Goal: find the biaxial strain in the (010) plane at which GaAlAs2 (C222) has a volume per atom of 22.47 Å³, within 0.05 Å³. We use PET-OMAD-S calculations in UPET. Values are available at -1.5, 0, +1.5 and +3 %. Other settings have no entries.

The search begins at +1.5 %, with a result of 23.17 Å³. The last value was too high. It is known that stretching a crystal usually gives it more volume. The next run therefore uses -1.5 %, and the result is 22.49 Å³. The target is met within the tolerance. The search ends after two runs.